The strain along [0001] under uniaxial stress that brings the band gap of InAlN2 (R-3m) to 2.234 eV ± 0.020 eV is sought, using SCAN in VASP. Calculations can be set up at 0, +0.75, +1.5 and +2.25 % and at no other settings.

The first run, at +2.25 %, gives 2.119 eV. The opening run at the end of the available range fell short of the target. With one side excluded, +0.75 % is tried next. It gives 2.341 eV. The last two runs, joined by a straight line, meet the target at roughly +1.47 %. The next run is at +1.5 %: 2.233 eV. The result lies within the tolerance, and no further runs are needed.